At what biaxial strain in the (10-10) plane does the mean nearest-neighbour distance of AlGaO3 (R32) come to 1.8661 Å, within a tolerance of 0.0020 Å? Calculations with PBE+SOC in the unnamed code are used to find out. For this question the available runs cover -3.6, -2.4, -1.2 and 0 % only.

At 0 %, the starting point, the calculation yields 1.9132 Å. Given that stretching a crystal usually moves its atoms apart, a result that is too high calls for a move toward -2.4 %. The run there gives 1.8817 Å. A linear estimate from the last two results puts the target near -3.6 %, so the next run is at -3.6 %, the closest setting available, and gives 1.8672 Å. This meets the target of 1.8661 Å within the tolerance, and the search is complete.